Screening crystals of space group P6/mmm for a target maximum zone-centre phonon frequency without LO shift

Suppose a maximum zone-centre phonon frequency without LO shift of 264.58 cm⁻¹ is required, within 3.00 cm⁻¹. Which of 9 crystals of space group P6/mmm provides it? We calculate candidates one at a time, using VASP 6.6.1 with r2SCAN.

From earlier calculations we already have the mean nearest-neighbour distance for every candidate:

| candidate | mean nearest-neighbour distance (Å) |
|---|---|
| RbIn3Se2 | 3.17 |
| BaGa2 | 2.90 |
| VGa2 | 2.55 |
| LaCu2 | 2.71 |
| SrAu2 | 2.95 |
| WSe3 | 2.46 |
| LaGe2 | 2.81 |
| SrGa2 | 2.81 |
| Ta | 2.71 |

Among crystals of space group P6/mmm, earlier results show that the maximum zone-centre phonon frequency without LO shift is mostly lower where the mean nearest-neighbour distance is larger. This rule guides the search.

We begin with SrAu2 and obtain 121.24 cm⁻¹. To bring the value up, the next candidate has a smaller mean nearest-neighbour distance: VGa2 (2.55 Å). It returns 224.76 cm⁻¹. As the value falls short of the target, the next candidate should have a smaller mean nearest-neighbour distance. This is WSe3, at 2.46 Å, which gives 264.69 cm⁻¹. Since this crystal meets the target, the search is complete after three runs.